**Picking a crystal by its band gap among crystals of three elements**

We are looking among 17 crystals of three elements for one with a band gap of 2.796 eV, give or take 0.200 eV. Each candidate is calculated separately with PBE0@PBE in GPAW. The atoms sit where a prior PBE relaxation put them.

The mean atomic mass of each candidate is already known and listed here.

```
candidate         structure  mean atomic mass (u)
HfSnO4               P2_1/m                    60
Ga3InO6                  R3                    42
Si2GeN4              P2_1/m                    26
AlGa2P3                C222                    43
Cs2TeSe2             Cmc2_1                   110
In4AsP3                Amm2                    78
SiGeO4                F-43m                    27
YAlO3                  C2/m                    33
LaTaO4                 R-3m                    64
Li2CO3                 C2/c                    12
MgSiN2               Pna2_1                    20
Ge2SnN4                 R3m                    46
Si3SnO8                P3m1                    28
HfGeO4                 Ima2                    53
KZnF3      cubic perovskite                    32
ZrHfO4               P4/mmm                    56
SrPbO3                 Cmcm                    69
```

We can use what is known for crystals of three elements. In earlier results, those with a higher mean atomic mass mostly had a smaller band gap, so that is how we pick. Starting with Ga3InO6, we get 4.165 eV. Since that is too high, we choose HfSnO4, with a higher mean atomic mass of 60 u, and obtain 4.984 eV. HfSnO4 went the wrong way despite its mean atomic mass. So mean atomic mass alone does not decide it, and the search goes on. Since that is too high, we choose In4AsP3, with a higher mean atomic mass of 78 u, and obtain 1.477 eV. Fit a straight line to the last two results and the target falls at a mean atomic mass of roughly 71 u. We take SrPbO3, with 69 u, and get 2.630 eV. That is close enough to 2.796 eV. This crystal is the answer, and the search took four runs.